### Following the minimum direct gap of PbO (single layer) as the strain along the line at right angles to a shortest lattice vector under uniaxial stress changes, up to the target value

Here the task is to find which strain along the line at right angles to a shortest lattice vector under uniaxial stress gives PbO (single layer) a minimum direct gap of 2.657 eV, within 0.004 eV, and PBEsol calculations in Quantum ESPRESSO do the work. We're limited here, because the only settings available for a run are 0, +1.5, +3 and +6 %.

We start at 0 %, which gives 2.643 eV. An extreme setting was tried first, and its value is too low. The search therefore moves to the remaining side, starting with +1.5 %, which yields 2.655 eV. That is close enough, and with two runs made the search is finished.